## Sb2S3 (single layer): matching a target lattice parameter b by adjusting the share of S replaced by Se

Using UPET with PET-OMAD-S, we search for the share of S replaced by Se at which Sb2S3 (single layer) has a lattice parameter b of 14.0787 Å, to within 0.0200 Å. Runs can be done at 0, 16.7, 50, 83.3 and 100 %, but not at any setting in between or beyond.

At 83.3 %, the first result is 14.1490 Å. The value is above the target, but one run alone cannot tell us which way to move. A second run at 16.7 % gives 13.9511 Å. A linear estimate from the last two runs points to about 60 %. We use 50 %, the nearest setting we can run, and obtain 14.0791 Å. That is close enough to the target of 14.0787 Å, so the search ends after three runs.

The following table gathers the runs above, listed in the sequence in which they were performed.

\begin{tabular}{lr}
\hline
share replaced (\%) & b (Å) \\
\hline
83.3 & 14.1490 \\
16.7 & 13.9511 \\
50 & 14.0791 \\
\hline
\end{tabular}